FeCoNiPd (Pmmm): finding the strain along [010] under uniaxial stress that gives the wanted transverse strain

I want to know at which strain along [010] under uniaxial stress the transverse strain of FeCoNiPd (Pmmm) reaches 1.26 %, within 0.10 %. I answer this with PBE calculations in VASP 6.6.1. The available runs cover -3, -1.5, +1.5 and +3 % and nothing in between.

The first run, at +3 %, gives -1.10 %. At this point the value was too low, and it is known that a crystal that is stretched in one direction usually shrinks across it. Following that, I tried +1.5 %, which gave -0.57 %. By a linear estimate from the last two runs, the target lies near -3.7 %. I run the closest available setting, -3 %, and get 1.26 %. That is within the tolerance, so I ended the search here after three runs.